A crystal with an electron affinity of 4.316 eV, within a tolerance of 0.100 eV, is sought among 9 films with (010) faces that contain carbon. Calculations are performed one crystal at a time, with PBEsol in GPAW. Values of band gap from earlier calculations are given for all candidates in the following table.

| candidate | crystal structure | film | band gap (eV) |
|---|---|---|---|
| K4TeC4S3N4(010) | – | 13 Å, Te at the surface | 3.545 |
| Si6Ge3C(010) | Cm | 3.8 Å | 0.698 |
| Si2CN4(010) | P2_1/m | 5.5 Å | 2.353 |
| Si2GeSnC2(010) | Cm | 3.4 Å | 1.300 |
| Si2Ge3C(010) | Cm | 3.6 Å | 0.734 |
| KCSN(010) | Pbcm | 9.9 Å | 4.156 |
| Si2GeC(010) | Cm | 6.8 Å | 0.311 |
| K4SeC4S3N4(010) | – | 13 Å, Se at the surface | 3.949 |
| SiC(010) | Cm | 5.9 Å | 0.235 |

Among films with (010) faces that contain carbon, a larger band gap has mostly been found together with a smaller electron affinity in earlier results, and the search is guided accordingly. A first calculation for Si2CN4(010) gave an electron affinity of 3.694 eV. To bring the value up, the next pick had a smaller band gap. It was Si2GeSnC2(010), whose band gap was 1.300 eV, and the result was 3.752 eV. As the last result is too low, Si6Ge3C(010), with a smaller band gap (0.698 eV), was calculated next and gave 4.423 eV. Joining the last two results by a straight line, the target corresponds to a band gap of approximately 0.794 eV. The calculation for Si2Ge3C(010), the nearest remaining candidate at 0.734 eV, gave 4.208 eV. After four runs, the search was concluded. According to the guiding rule and the values computed so far, a suitable crystal would be expected to have a band gap in the range from 0.698 eV to 0.734 eV. None of the remaining candidates lies in this range. Of the crystals examined, Si6Ge3C(010) came closest, with 4.423 eV.